# Locating a target Debye temperature within crystals that contain nickel

Objective: identify which of 10 crystals that contain nickel has a Debye temperature of 488 K, within 10 K. The Debye temperature is calculated for one candidate at a time with r2SCAN in VASP 6.6.1.

Values of mean nearest-neighbour distance for all candidates are available from earlier calculations and are given in the table.

| candidate | structure | mean nearest-neighbour distance (Å) |
|---|---|---|
| AlNi | P4/mmm | 2.48 |
| NiPt2Sn | P4/mmm | 2.78 |
| NiGe | CsCl type | 2.54 |
| TiAlNi2 | Heusler | 2.53 |
| GdNiBi | half-Heusler | 2.81 |
| CaNi2 | cubic Laves | 2.66 |
| ScNiP | half-Heusler | 2.45 |
| InNiSb | half-Heusler | 2.69 |
| NiRu | P4/mmm | 2.57 |
| NiO | rock salt | 2.09 |

For crystals that contain nickel, earlier results indicate that mean nearest-neighbour distance and Debye temperature mostly move in opposite directions: a larger mean nearest-neighbour distance goes with a lower Debye temperature. This relation is used to select candidates.

For InNiSb, the first crystal calculated, the Debye temperature comes out as 263 K. To raise the result, ScNiP is chosen, whose mean nearest-neighbour distance is smaller (2.45 Å). Its value is 526 K. Assuming a linear relation between the last two points gives 2.48 Å. The remaining candidate closest to this in mean nearest-neighbour distance is AlNi (2.48 Å). Its value is 546 K. For AlNi, the deviation from the target increased, against the expected tendency. This shows that mean nearest-neighbour distance is not the only factor. The search proceeds. To lower the result, NiRu is chosen, whose mean nearest-neighbour distance is larger (2.57 Å). Its value is 487 K. This crystal meets the criterion, which concludes the search.